The aim is to identify, among 11 crystals that contain iodine, a crystal with a band gap within 0.10 eV of 0.62 eV. The band gap is obtained with PBE in VASP 6.6.1 for a single candidate at a time. Listed below is the volume per atom of each candidate, as found in earlier calculations.

```
candidate    structure  volume per atom (Å³)
KTlI2            P-3m1                  46.1
Fe2SeI2O          P4mm                  22.6
Zr2Ge2PI          P4mm                  21.0
CsGeI2Br          Pmmm                  40.7
BaYbPI             R3m                  34.9
Cs2PdI2F4         C2/m                  31.8
Cs2Ba2I3Cl3       Pmmm                  53.5
Cd4Sb6ICl           C2                  34.6
InTlAsI           Fmmm                  33.6
CsPbI3            Pnma                  48.6
SrLaI4            C2/c                  40.3
```

The choice follows a trend seen in earlier results for crystals that contain iodine, in which a larger volume per atom mostly goes with a larger band gap.

For BaYbPI, the first candidate, the calculation yields 1.46 eV. Being too high, this result points to a crystal with a smaller volume per atom. The choice falls on Cs2PdI2F4 (31.8 Å³), which yields 0.69 eV. This value agrees with the target of 0.62 eV within the tolerance, so this crystal is the one sought.